The task is to find the strain along [010] under uniaxial stress that gives ZnCdSeS (Pm) a volume per atom of 23.861 Å³ within 0.020 Å³. Each run is an r2SCAN calculation in GPAW. Runs are restricted to the following settings: -2, -1, 0, +1 and +2 %.

I started at 0 %, which gives 23.827 Å³.
So far the value is too low. The next setting follows from the fact that stretching a crystal usually gives it more volume, which points to +2 %. Its result is 23.994 Å³.
The target is bracketed by 0 % and +2 %. A run at +1 %, in between, gives 23.913 Å³.
Neither 0 % nor +1 % gets within the tolerance of the target value 23.861 Å³, although the target lies between their results and no setting lies between them. 0 % is nearer, at 23.827 Å³. Linear interpolation between the two gives about +0.4 %.